This study seeks the biaxial strain in the (0001) plane that brings the band gap of MoSe2 (P6_3/mmc) to 0.66 eV, within 0.01 eV, by means of LDA calculations with GPAW 26.7.0. Calculations could be carried out only at -2.4, -1.2, 0, +1.2 and +2.4 %.

An initial calculation at 0 % yields 0.71 eV.

This value is too high, and since a single run does not indicate the direction of change, a second run is made at +2.4 %. It gives 0.64 eV.

From a linear estimate through the last two points, the target is expected near +1.7 %. We therefore run at +1.2 %, the closest available setting, and obtain 0.67 eV.

With this result inside the tolerance, the search is complete after three runs in total.